My question here is which of 14 crystals that contain arsenic reaches a band gap of 0.578 eV, with a tolerance of 0.050 eV. I answered it by calculating candidates one after another with PBE in FLEUR. The crystal structures used here had previously been relaxed with PBEsol.

The following table shows the mean atomic mass for each candidate, known in advance.

| candidate | structure | mean atomic mass (u) |
|---|---|---|
| B2SbAs | P-4m2 | 54.6 |
| BaPd2AsP | P4mm | 91.2 |
| CdSnAs2 | R-3m | 95.2 |
| CsSr2AsCl2 | P-6m2 | 75.7 |
| SrGa2As2 | P2_1/c | 75.4 |
| NiAsSe | Immm | 70.9 |
| PbAs2O6 | P-31m | 50.3 |
| AlGa2As3 | P3m1 | 65.2 |
| GaIn2As2P | Cm | 80.0 |
| RbSn2AsBr2 | P-6m2 | 92.9 |
| Y2AsN | P3m1 | 66.7 |
| CaCoNiAs2 | I-4m2 | 61.5 |
| TaAs | NiAs type | 127.9 |
| SrZn2As2 | P-3m1 | 73.6 |

My choice is guided by earlier results for crystals that contain arsenic, in which those with a higher mean atomic mass mostly show a smaller band gap.

I began with TaAs, for which the band gap comes out as 0.000 eV.

This is too low, so I turned to a crystal with a lower mean atomic mass: CdSnAs2, whose mean atomic mass is 95.2 u. It gives 0.000 eV.

The result is below the target. Moving to a lower mean atomic mass, I took CsSr2AsCl2, at 75.7 u, which gives 0.556 eV.

This is the crystal I was looking for, so the search ends here, after three runs.